The question here is at which strain along [0001] under uniaxial stress the mean nearest-neighbour distance of Zn3CdS4 (P3m1) reaches 2.392 Å, within 0.001 Å. We answer it with PBE calculations in the unnamed plane-wave code. The settings available for a run are 0, +0.8, +1.6 and +2.4 %, and nothing in between.

Our first setting is 0 %, which gives 2.378 Å. The result so far is too low. Since stretching a crystal usually moves its atoms apart, the next run moves to +0.8 %, which gives 2.385 Å.

Going by a straight line through the two latest results, the target should be at roughly +1.60 %. So we take +1.6 %, the nearest available, and obtain 2.392 Å. The result falls within the tolerance, which completes the search.